The biaxial strain in the (001) plane is sought at which InP (zinc blende) has a volume per atom of 25.62 Å³, within 0.02 Å³, using calculations with PET-MAD-S 1.6 in UPET. Runs could be performed at -1.5, -1, -0.5 and 0 % and at no other settings.

Starting at 0 %, the result is 25.72 Å³. It is known that stretching a crystal usually gives it more volume. As the current value is too high, the next run uses -0.5 % and gives 25.61 Å³. This is close enough to the target, and two runs suffice. Interpolation between the runs puts exactly 25.62 Å³ at about -0.455 %.